Finding a crystal with a target band gap among crystals of space group Imm2

Our target is a band gap of 3.25 eV, with a tolerance of 0.10 eV, somewhere among 15 crystals of space group Imm2. We calculate the candidates one by one with PBEsol in FLEUR. The table below lists the mean atomic mass of each candidate, which is already known.

| candidate | mean atomic mass (u) |
|---|---|
| Al3AsP2 | 36.3 |
| Ga3SbP2 | 65.5 |
| Zn2CdS3 | 56.6 |
| In3AsP2 | 80.2 |
| VMoN2 | 43.7 |
| WMo3N2 | 83.3 |
| Al2InSbAs2 | 73.4 |
| Ta2GeTe | 140.5 |
| YScAlN3 | 33.8 |
| Al2GaAsP2 | 43.4 |
| NaLi5S3 | 17.1 |
| FeCoPt | 103.3 |
| LaYAl2O6 | 37.8 |
| AlCuPt | 95.2 |
| NbIr2RuO8 | 58.9 |

Among crystals of space group Imm2, a higher mean atomic mass has mostly gone with a smaller band gap in earlier results, and the search uses this to choose the next candidate.

The first candidate is VMoN2, and its band gap comes out as 0.00 eV. The target lies above this result, so the search continues with NaLi5S3, which has a lower mean atomic mass of 17.1 u. It yields 3.31 eV. Its result is within the tolerance, so the search stops here with this crystal as the answer.